Calculations with PBEsol in GPAW were made, one candidate at a time, to find which of 15 crystals of space group I-42d had a maximum zone-centre phonon frequency without LO shift of 344.10 cm⁻¹ within 10.00 cm⁻¹.

Earlier calculations had already given the bulk modulus of every candidate. These values are listed below.

```
candidate	bulk modulus (GPa)
GaAgSe2	61.9
MgSiAs2	62.7
LiGaSe2	39.4
CuBTe2	80.5
Ga2GeS	64.1
AlAuTe2	57.2
ZnSiAs2	75.7
AgGaS2	73.9
GaAuTe2	55.9
GaCuS2	88.8
CdSiAs2	67.9
CdGeAs2	61.9
SrSiAs2	49.2
MgSiN2	179.4
ZnSnAs2	60.8
```

The candidates were ordered using earlier results for crystals of space group I-42d: in those, a higher bulk modulus mostly meant a higher maximum zone-centre phonon frequency without LO shift.

The first candidate was SrSiAs2, with a maximum zone-centre phonon frequency without LO shift of 401.92 cm⁻¹. Being too high, the result pointed to a lower bulk modulus. LiGaSe2 (39.4 GPa) was calculated next and gave 345.50 cm⁻¹. The crystal sought had been found, after two runs.